# Locating a prescribed minimum optical phonon frequency among crystals that contain cadmium

A search was undertaken among 11 crystals that contain cadmium for a minimum optical phonon frequency of 82.09 cm⁻¹, within 3.00 cm⁻¹. Candidates are treated individually, with PW91 in VASP.

The table below records the volume per atom of the candidates, taken from earlier calculations.

| candidate | structure | volume per atom (Å³) |
|---|---|---|
| Hf2CdAg | P4mm | 20.9 |
| ZnCdO2 | P-4m2 | 14.5 |
| HgCdSe2 | P-4m2 | 30.3 |
| CdZnS2 | P-4m2 | 23.0 |
| HgCdTe2 | P-4m2 | 36.6 |
| Cd2AsCl | P3m1 | 30.8 |
| ZnCdTe2 | P-4m2 | 32.8 |
| CdHgS2 | P-4m2 | 26.6 |
| YCd3 | Fm-3m | 23.2 |
| Li3Cd | Fm-3m | 18.4 |
| MgCdTeS | P3m1 | 29.8 |

For crystals that contain cadmium, a larger volume per atom has mostly been accompanied by a lower minimum optical phonon frequency in earlier results. This relation is used to direct the search.

The first candidate is HgCdSe2, whose minimum optical phonon frequency comes out as 28.19 cm⁻¹. Because the result is too low, a candidate with a smaller volume per atom followed, namely CdZnS2 with 23.0 Å³. The calculated value is 69.73 cm⁻¹. From a linear estimate through the last two points, a volume per atom of about 20.8 Å³ is expected to meet the target. Hf2CdAg, with 20.9 Å³, lies closest, and it gave 80.74 cm⁻¹. This identifies the crystal sought, and no further candidates need to be examined.